Search over thickness of a film with (010) faces for a wanted ionisation energy of Ga3AlAs4 (Cm)

Sought: the thickness of a film with (010) faces at which Ga3AlAs4 (Cm) has an ionisation energy of 5.36 eV, within 0.02 eV. Calculations with PBE in GPAW. Of all settings, only 4.1, 6.1, 8.2 and 10.2 Å can be used for runs.

The first run, at 8.2 Å, gives 5.08 eV.

Too low, direction unknown from one run. Second run at 4.1 Å gives 5.35 eV.

That matches 5.36 eV within tolerance, and the search stops here, after two runs.